For Mg2Zn5O7 (Cm), runs with SevenNet-0 in SevenNet were used to locate the biaxial strain in the (001) plane that gives a density of 4.729 g/cm³ ± 0.010 g/cm³. The search is restricted to the computed settings, namely -2.4, -1.2, 0, +1.2 and +2.4 %.

A first calculation at +2.4 % gives 4.542 g/cm³.

As stretching a crystal usually lowers its density, and the value obtained so far was too low, the search continued with +1.2 %. The result was 4.606 g/cm³.

On a straight line through the last two results, the target lies at approximately -1.1 %. At -1.2 %, the closest available setting, the value is 4.733 g/cm³.

With this result the target of 4.729 g/cm³ is met within the tolerance, and the search ends.

All of the runs described in this section appear in the table below, ordered as they were performed.

| strain (%) | density (g/cm³) |
|---|---|
| 2.4 | 4.542 |
| 1.2 | 4.606 |
| -1.2 | 4.733 |